## Screening crystals of the CdI2 type by density

Search among 10 crystals of the CdI2 type for a density of 13.44 g/cm³ within 0.30 g/cm³, calculating one candidate at a time with PBEsol in VASP. Mean atomic mass is known for all candidates and listed here:

```
candidate,mean atomic mass (u)
In2F,82.88
TiW2,138.52
Ta2Ge,144.84
VTe2,102.05
Co2Pt,104.32
Ge2O,53.75
Hg2F,140.06
Ti2Se,58.23
NiSi2,38.29
Cu2Pt,107.39
```

Earlier results for crystals of the CdI2 type show that those with a higher mean atomic mass mostly have a higher density. This guides the choice.

Start with Hg2F. Its density is 12.72 g/cm³.

The result is too low, so Ta2Ge follows, its mean atomic mass higher at 144.84 u. Result 13.57 g/cm³.

That meets the target. The search ends with this crystal after two runs.